For SiGeO4 (P-3m1), which pressure gives a minimum direct gap of 3.642 eV? A result within 0.030 eV counts. We find out with PBE in CP2K 2026.2. Pick from 0, 2, 4 and 6 GPa. Those are the only settings we can run.

The first try is at 0 GPa, and it gives 3.473 eV. Since the first setting was at the end of the list and gave a value that is too low, the remaining settings all lie on one side. We take 2 GPa. The result is 3.658 eV. That is within the tolerance, so the search stops here.